# Selecting among crystals of two elements by density

The aim is a crystal among 9 crystals of two elements whose density is 4.81 g/cm³, within 0.30 g/cm³. The density is obtained with PBEsol+D4 in GPAW 26.7.0 for one candidate after another. Known values of the mean atomic mass for all candidates are given below.

| candidate | structure | mean atomic mass (u) |
|---|---|---|
| WB2 | P6/mmm | 68 |
| ZrC | NiAs type | 52 |
| Sc2C | antifluorite | 34 |
| LiH | rock salt | 4 |
| InAg3 | Cu3Au type | 110 |
| CsH | rock salt | 67 |
| CoSi2 | fluorite | 38 |
| TiRh3 | Cu3Au type | 89 |
| InPd | CsCl type | 111 |

Earlier data on crystals of two elements show that the density is mostly higher where the mean atomic mass is higher. This holds for crystals of two elements and directs the search. A first calculation for ZrC yields 6.82 g/cm³. With the value too high, the next candidate is Sc2C, with a lower mean atomic mass (34 u). It yields 3.96 g/cm³. Linear estimation places the target at a mean atomic mass near 39 u. Among the candidates left, CoSi2 lies nearest, at 38 u, and its result is 5.15 g/cm³. Over three runs, no crystal with the wanted mean atomic mass was found. The rule guiding the search, together with the results, puts this value between 34 u and 38 u. None of the untried candidates lies in that interval. CoSi2 came closest, at 5.15 g/cm³.